Searching crystals that contain calcium for a chosen band gap

We are looking for a crystal with a band gap of 2.2 eV, within 0.2 eV, among 10 crystals that contain calcium. The band gap of each candidate is calculated with LDA in VASP 6.6.1, one by one. The formation energy of every candidate is known from previous calculations. Here they are:

<table>
<tr><th>candidate</th><th>structure</th><th>formation energy (eV/atom)</th></tr>
<tr><td>CaMgFeH6</td><td>F-43m</td><td>−0.6164</td></tr>
<tr><td>Rb4Ca3CdCl12</td><td>Im-3m</td><td>−2.2266</td></tr>
<tr><td>Ca2ZrPbO6</td><td>P4/mmm</td><td>−2.6692</td></tr>
<tr><td>CaZnO2</td><td>P-4m2</td><td>−2.3931</td></tr>
<tr><td>Ca2TaBiO6</td><td>P4/mmm</td><td>−2.4826</td></tr>
<tr><td>CaLiHfNbO6</td><td>F-43m</td><td>−3.2176</td></tr>
<tr><td>BaCa2Sb2</td><td>P-3m1</td><td>−1.0853</td></tr>
<tr><td>CaCuP</td><td>P6_3/mmc</td><td>−0.9474</td></tr>
<tr><td>CaHfAl2O6</td><td>R32</td><td>−3.5414</td></tr>
<tr><td>Ca4SiIBr3</td><td>P-43m</td><td>−1.3528</td></tr>
</table>

Past results for crystals that contain calcium point the way, since a higher formation energy in these crystals has mostly come with a smaller band gap.

We start with CaCuP, which comes out at 0.0 eV. That is too low, so the next pick has a lower formation energy: CaZnO2, at −2.3931 eV/atom. It gives 1.8 eV. The last two results, joined by a straight line, reach the target at a formation energy of about −2.7144 eV/atom. Among the remaining crystals, Ca2ZrPbO6 is nearest with −2.6692 eV/atom, giving 2.3 eV. So this is the crystal we set out to find, and it took three runs to get there.